At which biaxial strain in the (001) plane does the in-plane stress of AlGaIn2Sb4 (Fmm2) reach -0.4 GPa, to within 0.1 GPa? Calculations with PBE in VASP 6.6.1 answer this. Runs are possible only at -1.5, -0.75, +0.75 and +1.5 %.

First run at -1.5 %: the result is -1.0 GPa. So far the result is too low. It is known that more stretching needs more tensile stress. The search therefore moves to +0.75 %, which gives 0.4 GPa. A straight line through the last two runs reaches the target at about -0.54 %. The nearest available setting, -0.75 %, gives -0.4 GPa. This is close enough, and the search ends.